## Selecting from films with (111) faces by electron affinity

This search looks for a crystal with an electron affinity of 2.027 eV, within 0.090 eV, among 10 films with (111) faces. The electron affinity is calculated with PBE in CP2K, one candidate at a time. PBEsol was used for an earlier relaxation of the crystal structures. Earlier calculations provide the starting data. The table lists the band gap for each candidate.

| candidate | crystal structure | film | band gap (eV) |
|---|---|---|---|
| Mg2OsH6(111) | Fm-3m | 15.3 Å | 3.3 |
| Si4H(111) | – | 13 Å, H-capped, H at the surface | 1.1 |
| Si4Cl(111) | – | 13 Å, H-capped, Cl at the surface | 1.0 |
| LaB6(111) | Pm-3m | 4.8 Å | 0.2 |
| Si4F(111) | – | 13 Å, H-capped, F at the surface | 0.9 |
| Mg2Si(111) | antifluorite | 7.3 Å | 1.0 |
| Cs2ZrI6(111) | Fm-3m | 6.7 Å | 1.9 |
| Si4Br(111) | – | 13 Å, H-capped, Br at the surface | 0.9 |
| Cu2O(111) | Pn-3m | 4.9 Å | 0.8 |
| Si(111) | diamond | 12.5 Å, H-capped | 1.1 |

Among films with (111) faces, a larger band gap mostly goes with a smaller electron affinity. The search uses this to choose the next candidate.

The search begins with Si(111), which gives an electron affinity of 3.673 eV. This result is too high. The next candidate therefore has a larger band gap. It is Cs2ZrI6(111), with a band gap of 1.9 eV. Its result is 3.612 eV. Since the value is too high, the next crystal needs a larger band gap. Mg2OsH6(111) has a band gap of 3.3 eV. Its calculated value is 1.967 eV. This crystal is the one that was looked for. The search ends here.